Which of 11 crystals that contain gold has a formation energy of −0.2611 eV/atom, within 0.0100 eV/atom? We calculate the formation energy one candidate at a time with PBEsol in GPAW 26.7.0.

The mean atomic mass is known beforehand for every candidate, as the table shows.

```
candidate          mean atomic mass (u)
ScAuO2 (P6_3/mmc)                    68
ZnAu2SnS4 (I-42m)                    88
In2Ag3Au3 (P-6m2)                   143
CuAuSb (P4/nmm)                     127
AuS (wurtzite)                      115
Au2PdSn (P-6m2)                     155
Au3SnSb (P2/m)                      166
Cu9Au2Pt (P-3m1)                     97
Ag3Au (P-6m2)                       130
Zn4CdAu2Pd (R-3m)                   109
InCuAuSn (P3m1)                     124
```

We let earlier results guide the choice: for crystals that contain gold, the formation energy is mostly higher where the mean atomic mass is higher.

1. CuAuSb comes first. Its formation energy is 0.0308 eV/atom.
2. The result exceeds the target. Next comes AuS, whose mean atomic mass is lower at 115 u, and it yields 0.1899 eV/atom.
3. Contrary to the rule, AuS lands further from the target, so other factors besides the mean atomic mass matter. We continue. We need a lower mean atomic mass and take Cu9Au2Pt, with 97 u. It returns −0.0796 eV/atom.
4. A linear estimate from the last two results suggests a mean atomic mass of roughly 85 u. The closest remaining candidate is ZnAu2SnS4 (88 u), which yields −0.2523 eV/atom.

That matches the target −0.2611 eV/atom within the tolerance, and the search stops at this crystal after four runs.